### Screening of crystals of four elements for a chosen band gap

Among 9 crystals of four elements, we search for one with a band gap of 1.250 eV within 0.200 eV. Candidates are computed one by one using GLLB-SC in GPAW. The structures used here come from relaxations with PBEsol. For every candidate, mean atomic mass is known in advance:

| candidate | mean atomic mass (u) |
|---|---|
| Ti4SN4O (Cm) | 29.6 |
| Li8SiGeO8 (Amm2) | 15.8 |
| BiSbTe2S (Pm) | 123.6 |
| BaMg2BiAs (C2/m) | 94.0 |
| ZnCdSeS (R3m) | 72.2 |
| ZrHf2TiO8 (Pm) | 52.0 |
| ZrWMoO8 (Cm) | 45.4 |
| BaHfGa2O6 (I-42m) | 55.1 |
| Mg5HgTe5S (Cm) | 82.7 |

Among crystals of four elements, a higher mean atomic mass has mostly gone with a smaller band gap in earlier results. The choice of candidates follows this trend.

For ZrHf2TiO8, the first candidate, the calculated band gap is 5.150 eV.

Since the value is too high, BiSbTe2S is tried next, having a higher mean atomic mass of 123.6 u. It yields 0.622 eV.

Since the value is too low, BaMg2BiAs is tried next, having a lower mean atomic mass of 94.0 u. It yields 1.589 eV.

Combining the completed calculations with the search criterion places the mean atomic mass of the sought crystal between 94.0 u and 123.6 u. None of the untested candidates lies within this window. Among the crystals computed so far, BaMg2BiAs came closest, with 1.589 eV.